### Screening crystals of space group Cm for their effective electron mass

The task here is to find, among 8 crystals of space group Cm, a crystal whose effective electron mass is 0.36 mₑ within 0.03 mₑ. Each candidate is calculated in turn with WC in SIESTA.

The following table gives the band gap for each candidate. All values come from earlier calculations.

| candidate | band gap (eV) |
|---|---|
| Ga4N3F3 | 0.5 |
| Zr2HfTiO8 | 2.8 |
| Mg2ZnAl3Sb3Te3 | 1.4 |
| Ga4P3F3 | 1.9 |
| Ga4As3F3 | 0.7 |
| B2SbAs | 0.7 |
| Zn4Hg4Se3S5 | 0.6 |
| Zr2HfSiO8 | 3.5 |

Earlier results for crystals of space group Cm show that those with a larger band gap mostly have a larger effective electron mass. We use this to guide the choice among the candidates. The search opens with Ga4As3F3, which gives 0.07 mₑ. The result lies below the target, and we therefore turn to a crystal with a larger band gap: Ga4P3F3, whose band gap is 1.9 eV. It gives 0.16 mₑ. We are below the target, so a crystal with a larger band gap comes next. For Zr2HfTiO8, with 2.8 eV, the value is 0.88 mₑ. Here the search stops with no hit. The rule behind the search, applied to the results gathered so far, calls for a band gap between 1.9 eV and 2.8 eV. No candidate left untried lies between these bounds. The best result obtained is still that of Ga4P3F3, which gave 0.16 mₑ.